The question here is which pressure brings the volume per atom of ZnPbSe2 (P-6m2) to 28.9 Å³, within 0.1 Å³. I ran rev-vdW-DF2 in VASP 6.6.1 to find it. The available runs cover 0, 0.5, 1, 1.5 and 2 GPa and nothing in between.

My first calculation is at 1 GPa. It gives 29.8 Å³.
At this point the value was too high, and it is known that pressure lowers the volume per atom. Following that, I tried 1.5 GPa, which gave 29.2 Å³.
Since the last step fell short, I continue to 2 GPa and get 28.7 Å³.
The search ends without a match. The target, 28.9 Å³, falls between the results for the neighbouring settings 1.5 GPa and 2 GPa, and neither of them is close enough. I list 2 GPa as the nearest, with 28.7 Å³. Interpolating linearly between the two, I would expect the target at about 1.80 GPa.